For GaIn3O6 (R3), the question is what biaxial strain in the (0001) plane gives a band gap of 1.432 eV, within 0.010 eV. Runs at different settings were calculated in VASP with PBEsol. Only a fixed set of settings is available for the runs, namely -3, -2, -1 and 0 %.

At 0 %, the first calculation gives 1.315 eV. Since the first result was too low and it came from the setting at the very end of the range, the search had to move in the only direction left. This led to −1 %, which gave 1.404 eV. This moved in the right direction, but not by enough. A run further on, at −2 %, gives 1.470 eV. No setting gives a result within the tolerance. The settings −2 % and −1 % are next to each other, and the target of 1.432 eV falls between their results. Of the two, −1 % comes closest with 1.404 eV, and a linear interpolation places the target at roughly −1.4 %.